# Which of the crystals with the zinc-blende structure has the wanted Debye temperature

Calculations with PBEsol in VASP are used to search 9 crystals with the zinc-blende structure. The target is a Debye temperature of 418.1 K, with a tolerance of 20.0 K. One candidate is calculated at a time.

The table below gives the volume per atom of each candidate, taken from earlier calculations.

```
candidate  volume per atom (Å³)
GeC                      11.883
BP                       11.552
CuS                      16.865
ZnSe                     22.402
GaN                      11.363
AlAs                     22.925
GaP                      20.091
GaAs                     22.677
TiC                      12.867
```

Earlier results suggest a rule that holds for crystals with the zinc-blende structure. Where the volume per atom is larger, the Debye temperature is mostly lower. We follow this rule in choosing candidates.

A first calculation, for GaAs, gives a Debye temperature of 333.4 K.

This is too low. The next candidate should have a smaller volume per atom. We take GaP, with a volume per atom of 20.091 Å³. It gives 434.1 K.

The result matches the target of 418.1 K. This crystal is the one sought.